## The mean nearest-neighbour distance across crystals of two elements and the search for a target value

We search 9 crystals of two elements for one with a mean nearest-neighbour distance of 2.595 Å to within 0.030 Å. Candidates are calculated one after another using MACE-MPA-0 in MACE.

As a guide, the known values of the mean atomic mass are listed below for each candidate.

\begin{tabular}{lrr}
\hline
candidate & structure & mean atomic mass (u) \\
\hline
NiPd & CsCl type & 82.56 \\
Ti3C2 & R-3m & 33.52 \\
HfSe2 & fluorite & 112.14 \\
TiGe & zinc blende & 60.25 \\
Al2Cu & I4/mcm & 39.17 \\
InGe & I-4m2 & 93.72 \\
LiCu & P4/mmm & 35.24 \\
IrTe2 & C2/m & 149.14 \\
Si3C & R-3m & 24.07 \\
\hline
\end{tabular}

Earlier results for crystals of two elements show that those with a higher mean atomic mass mostly have a larger mean nearest-neighbour distance. This tendency guides the choice among the candidates.

The first candidate is InGe, with a mean nearest-neighbour distance of 2.877 Å.

Since the result is too high, the next candidate should have a lower mean atomic mass. We choose TiGe, with 60.25 u, and obtain 2.558 Å.

The value falls short of the target, so we turn to a higher mean atomic mass and calculate NiPd (82.56 u), which yields 2.589 Å.

This crystal is therefore the one that was sought, and the search ends after three runs.